**Finding the pressure that gives CaZn2SbN (Pmmm) a chosen density**

Task: find the pressure that brings the density of CaZn2SbN (Pmmm) to 6.13 g/cm³. The result may deviate by 0.02 g/cm³. We compute with PBEsol in VASP. The available settings are 0, 1.5, 3 and 4.5 GPa. No others can be used.

The search begins at 0 GPa. This gives 5.83 g/cm³. The value so far is too low. We know that pressure raises the density. The next setting is therefore 3 GPa. It gives 6.05 g/cm³.

From the last two runs, a straight line gives about 4.1 GPa. We take 4.5 GPa, the nearest setting. It returns 6.14 g/cm³. The result is close enough to 6.13 g/cm³. No further run is needed.

All runs from the steps above are collected below in the order in which they were made.

\begin{tabular}{lr}
\hline
pressure (GPa) & density (g/cm³) \\
\hline
0 & 5.83 \\
3 & 6.05 \\
4.5 & 6.14 \\
\hline
\end{tabular}